Screening crystals that contain tin for a target volume per atom

The aim here is to find which of 13 crystals that contain tin has a volume per atom of 14.363 Å³ within 0.500 Å³, calculating the volume per atom with LDA in VASP 6.6.1 for one candidate at a time.

Each candidate's mean atomic mass, available before the search, appears in the table below.

| candidate | structure | mean atomic mass (u) |
|---|---|---|
| Ge8Sn3C | Pm | 79.1 |
| SnTe2 | Fd-3m | 124.6 |
| PtSn2Se2S4 | P3m1 | 79.9 |
| Ge5Sn2Te7 | C2/m | 106.7 |
| ZnSnSeS | P4/mmm | 73.8 |
| CaSn2O5 | Cmcm | 44.7 |
| BaSnO3 | R-3 | 60.8 |
| Si3Ge2Sn2C3 | R3m | 50.3 |
| Ba2Si2SnO8 | P4bm | 44.4 |
| Pd4Ge2SnPb | Cc | 112.1 |
| SnSe2 | I4/mcm | 92.2 |
| Si2SnO6 | C2 | 30.1 |
| Si2Ge2SnPb | Cm | 87.9 |

The choice of candidates was guided by a trend seen earlier for crystals that contain tin: where the mean atomic mass is higher, the volume per atom is mostly larger as well.

Si2SnO6 is taken first, and its volume per atom comes to 13.430 Å³. To raise the value, the search moves to a higher mean atomic mass and takes Ba2Si2SnO8 (44.4 u), which gives 14.562 Å³. This is the crystal the search was looking for, so no further candidates were examined.